**A search of crystals of two elements for a prescribed melting point**

The target is a melting point of 1975.2 K, with a tolerance of 40.0 K, and the candidates are 11 crystals of two elements. Their melting point is calculated individually with PBEsol in VASP 6.6.1. Melting points come from a machine-learned potential, with a correction to PBEsol. From earlier calculations, the shear modulus of the candidates is as follows.

| candidate | shear modulus (GPa) |
|---|---|
| CaZn5 (P6/mmm) | 46.85 |
| PtSb (NiAs type) | 35.52 |
| PbTe (rock salt) | 27.13 |
| Hf2Cu (I4/mmm) | 60.76 |
| ScPt (CsCl type) | 44.72 |
| CaHg (CsCl type) | 23.39 |
| NiSi (Pnma) | 84.41 |
| SrZn5 (P6/mmm) | 36.73 |
| TiAs (NiAs type) | 68.71 |
| CaPd (CsCl type) | 20.95 |
| Pd3Sn (Cu3Au type) | 67.74 |

For crystals of two elements, previous calculations indicate that the melting point is mostly higher where the shear modulus is higher. The candidates are selected on this basis.

Starting with CaPd, one obtains 1012.3 K.

Since the value is too low, the search moves to a higher shear modulus and takes TiAs (68.71 GPa), which yields 1971.4 K.

The crystal thus meets the target of 1975.2 K, and no further candidate is examined.